Screening crystals of space group Pmmm by formation energy

Which of 8 crystals of space group Pmmm has a formation energy of −1.8225 eV/atom, within 0.0700 eV/atom? To answer this, PBEsol calculations in the unnamed code were run for one candidate at a time. For reference, the candidates' mean nearest-neighbour distances from earlier calculations were as follows.

| candidate | mean nearest-neighbour distance (Å) |
|---|---|
| TiTa3C4 | 2.19 |
| RhIrWMo | 2.73 |
| Ba2ScCu3O7 | 2.04 |
| MnFeNi3Pd3 | 2.54 |
| ZrTa3C4 | 2.23 |
| HfTa3C4 | 2.22 |
| Co3Pt3Mo2 | 2.59 |
| TiGeO4 | 1.91 |

The search drew on earlier results for crystals of space group Pmmm, in which a larger mean nearest-neighbour distance mostly coincided with a higher formation energy.

The first candidate was RhIrWMo, with a calculated formation energy of −0.2611 eV/atom.

Above target, so the search moved to a smaller mean nearest-neighbour distance: HfTa3C4 (2.22 Å) gave −0.7838 eV/atom.

The result lay above the target. The next candidate, TiGeO4, had a smaller mean nearest-neighbour distance (1.91 Å) and gave −2.4226 eV/atom.

Linear estimate of the mean nearest-neighbour distance at the target: about 2.02 Å. Nearest remaining candidate: Ba2ScCu3O7 (2.04 Å). Result: −1.8485 eV/atom.

With this result inside the tolerance, the crystal was identified and no further candidates were examined. The search used four runs.